Finding a target minimum direct gap among films that contain cadmium

Search among 12 films that contain cadmium for a minimum direct gap of 1.938 eV, tolerance 0.100 eV. Each candidate run separately with PBEsol in Quantum ESPRESSO 7.5.

Below is the mean nearest-neighbour distance for every candidate, taken from earlier calculations.

```
candidate           crystal structure                    film  mean nearest-neighbour distance (Å)
CdPbS2(10-10)                    R-3m                   3.5 Å                                2.508
ZnCd2SeS2(100)                  I-4m2                   4.1 Å                                2.370
CdAg2SiTe4(100)                 I-42m                  12.5 Å                                2.607
Cd3TeSe2(10-10)                P6_3mc                   3.8 Å                                2.604
CdPb3S4(11-20)                   R-3m                   6.1 Å                                2.617
Zn2Cd3Se2S3(11-20)                R3m                   6.1 Å                                2.379
CdHgSeS(11-20)                    R3m                   8.5 Å                                2.507
SrCd2As2(0001)                  P-3m1                   7.3 Å                                2.739
CdPbF4(001)                         –  8 Å, Cd at the surface                                2.272
CdCN2(110)                      I-42d                   3.4 Å                                1.436
HgCdTe2(11-20)                      –  9 Å, Te at the surface                                2.770
ZnCdO2(100)                    Pmn2_1                   6.8 Å                                1.963
```

We pick using a trend seen before in films that contain cadmium. Those with a larger mean nearest-neighbour distance mostly have a smaller minimum direct gap. The trend is not assumed beyond films that contain cadmium.

First calculation, HgCdTe2(11-20): 0.926 eV. Too low a result points to a smaller mean nearest-neighbour distance, and Zn2Cd3Se2S3(11-20), at 2.379 Å, is calculated next, yielding 1.781 eV. Linear estimate: mean nearest-neighbour distance near 2.307 Å. Nearest remaining candidate is CdPbF4(001), at 2.272 Å. Got 4.013 eV. Linear estimate for mean nearest-neighbour distance: 2.371 Å. ZnCd2SeS2(100) is closest among those left, with 2.370 Å. Value 1.932 eV. So this crystal meets the target of 1.938 eV. Search finished after four runs.